### Search among crystals of space group Cmcm for a crystal with a specified mean nearest-neighbour distance

From 11 crystals of space group Cmcm, a crystal with a mean nearest-neighbour distance of 1.894 Å, within 0.050 Å, was sought. Each candidate was calculated individually with PBEsol in VASP.

The search was guided by the known mean atomic mass of each candidate, given in the table below.

```
candidate  mean atomic mass (u)
Rb2LiTe3                     93
Y3ReB7                       48
Cs2LiTe3                    109
NiHO2                        23
ScRe2SiC                     91
NaFeF3                       27
Co2NiSi6                     38
K2AgAs                       65
Na2SnO3                      35
VFeO4                        28
CsAu2Br3                    128
```

Among crystals of space group Cmcm, earlier results showed that the mean nearest-neighbour distance was mostly larger where the mean atomic mass was higher, and candidates were chosen accordingly.

The search began with Rb2LiTe3, which gave 3.116 Å.

The result was too high, so a crystal with a lower mean atomic mass was chosen next: NiHO2, with a mean atomic mass of 23 u. It gave 1.552 Å.

According to a linear estimate, the target corresponded to a mean atomic mass of about 38 u. The next candidate was Co2NiSi6 (38 u), which gave 2.297 Å.

The straight line through the previous two results reached the target at a mean atomic mass of about 30 u. Among those left, VFeO4 was nearest, at 28 u, and its result was 1.750 Å.

The value was below the target. A crystal with a higher mean atomic mass, Na2SnO3 at 35 u, was calculated next and yielded 2.068 Å.

No further candidate was calculated. Taken together, the results and the search rule indicated mean atomic mass between 28 u and 35 u for the wanted crystal, yet no untried candidate had a value there. Of all the results, that of VFeO4 came closest, with 1.750 Å.